We look for a crystal with a longitudinal speed of sound of 2.1 km/s within 0.1 km/s among 15 crystals of space group P-6m2. Each candidate gets its own SevenNet-0 calculation in SevenNet.

For each candidate, the table gives the volume per atom known from earlier calculations.

```
candidate,volume per atom (Å³)
Co2NiCu,11.20
RbHgCO3F,15.91
Ti6AlSn,17.41
NbCo6Mo,11.85
Ca2ZnO3,15.14
TaNbCN,11.42
LiNi6P4,11.83
NaLiHg,24.59
TiNbN2,10.49
ZnCd2O3,14.77
Co5Cu,11.00
In3Cu5,16.38
Hf2V,19.54
Zr2V,20.21
Ti2V,15.85
```

To choose candidates, we use a trend from earlier results: among crystals of space group P-6m2, a larger volume per atom mostly comes with a lower longitudinal speed of sound.

The search begins with LiNi6P4 and obtains 6.0 km/s. Too high, so we turn to a larger volume per atom and pick Hf2V (19.54 Å³). The result is 3.4 km/s. Fitting a straight line to the last two results places the target at a volume per atom of about 23.39 Å³. NaLiHg, at 24.59 Å³, is the closest of those left, and its result is 2.0 km/s. The result satisfies the target 2.1 km/s, so the search ends here. It takes three runs.